Which of 9 crystals that contain aluminium has a minimum direct gap of 1.6 eV, within 0.1 eV? The minimum direct gap is calculated for one candidate at a time with WC in GPAW 26.7.0. Before these calculations, the structures had been relaxed with a different method, r2SCAN. The mean atomic mass of each candidate is already known and is listed below.

| candidate | structure | mean atomic mass (u) |
|---|---|---|
| Al2CuAgO4 | P-6m2 | 36.17 |
| Al5AsP4 | Cm | 33.37 |
| Al3InN4 | Cm | 31.47 |
| InAlSb2 | R3m | 96.33 |
| AlSbO4 | I-4 | 35.46 |
| AlAgTe2 | I-42d | 97.51 |
| GaAlN2 | P3m1 | 31.18 |
| Li5AlO4 | Pmmn | 12.57 |
| AlPSe4 | I-4 | 62.31 |

In earlier results for crystals that contain aluminium, the minimum direct gap mostly falls as the mean atomic mass rises, so that a higher mean atomic mass goes with a smaller minimum direct gap. The candidates are chosen accordingly.

Starting with GaAlN2, the calculated minimum direct gap is 2.7 eV.

To bring the value down, the next candidate should have a higher mean atomic mass. The choice is AlPSe4, at 62.31 u, which gives 1.6 eV.

With this result inside the tolerance, the crystal is identified, and the workflow stops after two runs.